For Si4SnC (P3m1), the biaxial strain in the (0001) plane is to be found at which the strain normal to the plane equals −0.3 % within 0.1 %. Runs are made with r2SCAN in VASP 6.6.1. No settings other than -1.6, -0.8, +0.8 and +1.6 % are available for runs.

At −0.8 %, a value of 0.3 % is obtained. The current value being too high, the next setting is taken on the side indicated by the fact that a crystal that is stretched in a plane usually gets thinner across it. At +1.6 %, −0.6 % is found.

A linear estimate from the last two results places the target near +0.80 %. The closest setting available is +0.8 %, which yields −0.3 %. Agreement with the target within the tolerance is reached, and the search is closed, three runs having been made.